We wish to know the biaxial strain in the (001) plane at which the density of Li2O (antifluorite) comes to 1.94 g/cm³, give or take 0.01 g/cm³. Calculations with PBEsol, carried out in Quantum ESPRESSO, will settle the question. The calculations can be carried out only at the following settings: 0, +1.2, +2.4 and +3.6 %.

At 0 % the calculation gives 2.07 g/cm³.

Our value is too high at this stage. Since stretching a crystal usually lowers its density, the next setting to try is +1.2 %, and it gives 2.03 g/cm³.

From a linear estimate, about +3.9 % should hit the target. The closest available setting is +3.6 %, and its result is 1.94 g/cm³.

The run at +3.6 %, giving 1.94 g/cm³, satisfies the condition, and the search ends after three runs.